## Finding the thickness of a film with (100) faces that gives GaInAg2Se4 (I-4) the wanted mean nearest-neighbour distance

This part looks for the thickness of a film with (100) faces that gives GaInAg2Se4 (I-4) a mean nearest-neighbour distance of 2.4615 Å, within 0.0010 Å. All runs use PET-OMat-S+D3(BJ) in UPET. The workflow supports runs at 6, 9, 12 and 15 Å and at no other settings.

The starting point is 12 Å, with a result of 2.4732 Å. That is too high, and one run does not tell us which way to go, so we try a second run at 9 Å. It gives 2.4611 Å. This is close enough to the target of 2.4615 Å, and the search ends after two runs.